### Finding the biaxial strain in the (001) plane at which HfCo2 (cubic Laves) reaches a target volume per atom

Using MACE-MPA-0 in MACE, I look for the biaxial strain in the (001) plane at which HfCo2 (cubic Laves) reaches a volume per atom of 13.42 Å³, within 0.01 Å³. I can run calculations only at the following settings: -1.5, -1, -0.5 and 0 %.

At 0 %, the result is 13.58 Å³. So far the result is too high. Because stretching a crystal usually gives it more volume, the next run used −0.5 %. It gives 13.52 Å³.

From a straight line through the last two points, the target lies at roughly −1.33 %. I use −1.5 % and get 13.42 Å³. It matches the target of 13.42 Å³ within the tolerance. Search complete.